# Adjusting the pressure to obtain a target volume per atom for LiNbO3 (R3c)

The aim was to find the pressure at which the volume per atom of LiNbO3 (R3c) reached 9.43 Å³ within 0.05 Å³. This was determined from PBEsol calculations in VASP 6.6.1. The grid of settings comprised 0, 4, 8 and 16 GPa only.

The initial setting was 0 GPa, giving 10.51 Å³. The result was too high. It is known that pressure lowers the volume per atom. The search therefore moved to 8 GPa, and this run gave 9.90 Å³.

According to a linear estimate based on the last two runs, the target lay at about 14.2 GPa. The next run was therefore made at 16 GPa, giving 9.43 Å³. The value was within the tolerance, and the search was complete after three runs.